# Adjusting biaxial strain in the (0001) plane to reach a chosen density in SrMg2As2 (P-3m1)

The density of SrMg2As2 (P-3m1) should come to 3.90 g/cm³ (tolerance 0.01 g/cm³). The biaxial strain in the (0001) plane is varied, and each setting is calculated with PBE in VASP 6.6.1. We can set up runs at -3, -2, -1 and 0 % and at no other setting.

Beginning with 0 %, the value comes out at 3.73 g/cm³.

Stretching a crystal usually lowers its density. With the value too low, that points to -1 % as the next setting. Result: 3.79 g/cm³.

Straight-line estimate: -2.8 %. The run at -3 %, nearest to it, yields 3.90 g/cm³.

That is within the tolerance of the target, so the search stops here.